Target for this search: a density of 2.892 g/cm³ for Li6VCl8 (Fm-3m), within 0.070 g/cm³, set by choosing the share of Cl replaced by Br. The runs are done with r2SCAN in VASP. The available settings are 0, 25, 50, 87.5 and 100 %, and runs at settings in between are not possible.

At 25 %, the first result is 2.728 g/cm³. As the value is below the target and the direction is not yet known, a run at 0 % follows. The result is 2.347 g/cm³.

The last change moved away from the target, and 87.5 %, on the opposite side, gives 3.586 g/cm³. The linear estimate through the last two points is about 38 %. At 50 %, the nearest setting available, the result is 3.093 g/cm³. At this point the search stops with no setting inside the tolerance. For the neighbours 25 % and 50 % the results enclose 2.892 g/cm³, and the nearer one is 25 %, with 2.728 g/cm³. Drawing a straight line between the two results gives about 36 % for the target.